This search sought the biaxial strain in the (001) plane giving AlRu (CsCl type) an in-plane stress of 10.71 GPa, within 1.00 GPa. All runs used r2SCAN with VASP 6.6.1. Runs were possible only at -3, -1.5, +1.5 and +3 %.

Run 1 was made at -3 % and gave -12.13 GPa. It is known that more stretching needs more tensile stress. Because the current value was too low, -1.5 % was chosen next. It gave -5.80 GPa.

A linear estimate from the last two runs put the target near +2.4 %. The run at +3 %, the closest setting available, gave 10.16 GPa. The tolerance was met at this point, and the search for 10.71 GPa was complete.